**Looking through crystals of space group R-3 for the right band gap**

Target: a band gap of 5.6 eV, within 0.1 eV, among 12 crystals of space group R-3. Each candidate is calculated separately with r2SCAN in VASP. Structures: relaxed earlier with PBEsol, then used as they were. For reference, the mean atomic mass of each candidate, known beforehand:

```
candidate	mean atomic mass (u)
MgSnB2O6	26.06
MnGeO3	35.11
MgGeO3	28.99
In6WO12	56.04
Mn3RuSe8	74.80
Sr6Li2SbAsO12	42.19
MgTiBi2O6	58.61
Li16Ta2As8O	40.31
Li8TiO6	13.29
NaBiO3	55.99
ScAl3O6	22.19
La2TiZnO6	48.71
```

Guide for the choice: in earlier results for crystals of space group R-3, those with a higher mean atomic mass mostly have a smaller band gap.

Sr6Li2SbAsO12 goes first and comes out at 3.8 eV.

The result is below the target, so the next candidate should have a lower mean atomic mass. ScAl3O6 has 22.19 u and comes out at 5.6 eV.

That matches the target of 5.6 eV, and the search is done after two runs.